We look among 11 crystals that contain platinum for one with a density of 8.079 g/cm³, within 0.400 g/cm³. The density is calculated for one candidate at a time, with SevenNet-l3i5 in SevenNet. The mean atomic mass is known for every candidate. It is listed below.

| candidate | mean atomic mass (u) |
|---|---|
| FePtP (P-62m) | 94.0 |
| NiPt5Si2Ge2 (Cm) | 123.6 |
| MnCo9Pt2 (P-3m1) | 81.3 |
| CuPt3 (Cu3Au type) | 162.2 |
| Al4CoNi2Pt (P4mm) | 59.9 |
| SmPtSi3 (I4mm) | 85.9 |
| AgPt3 (Cu3Au type) | 173.3 |
| FeCoPt6 (P4mm) | 160.7 |
| MnPt (CsCl type) | 125.0 |
| FePd6Pt (P4/mmm) | 111.2 |
| Pt2Rh (CdI2 type) | 164.4 |

This trend holds for crystals that contain platinum in earlier results: a higher mean atomic mass mostly means a higher density. It guides the next choice.

We start with FePtP. It gives 11.159 g/cm³. This is too high, so a crystal with a lower mean atomic mass is next: Al4CoNi2Pt, with 59.9 u. It gives 7.885 g/cm³. The tolerance is met. The search is complete after two runs.